Using GFN1-xTB in tblite, we look for the biaxial strain in the (0001) plane that brings the mean nearest-neighbour distance of Ti2CN (R-3m) to 2.1367 Å, within 0.0010 Å. We can run calculations at 0, +1, +2 and +3 % and at no other settings.

At 0 %, the first value obtained is 2.1179 Å. The current value is too low. It is known that stretching a crystal usually moves its atoms apart, so +1 % is the sensible next step. The run at +1 % gives 2.1271 Å. On a straight line through the two most recent points, the target would be met at about +2.0 %. The closest available setting, +2 %, gives 2.1365 Å. That is within the tolerance, and the search is complete.